I searched for the biaxial strain in the (001) plane at which the maximum zone-centre phonon frequency without LO shift of SnSe (rock salt) comes to 33.73 cm⁻¹, with a tolerance of 1.00 cm⁻¹, running PBEsol in GPAW. My runs are limited to -0.8, 0, +0.8 and +1.6 %, with nothing in between.

My first run was at 0 %, which gives 39.45 cm⁻¹. This is above the target, but one run isn't enough to know where to go, so the second run was at +0.8 %, giving 37.00 cm⁻¹. A straight line through the last two runs reaches the target at about +1.87 %. The nearest setting I can use is +1.6 %, which gives 33.90 cm⁻¹. Since this is within the tolerance, I ended the search here.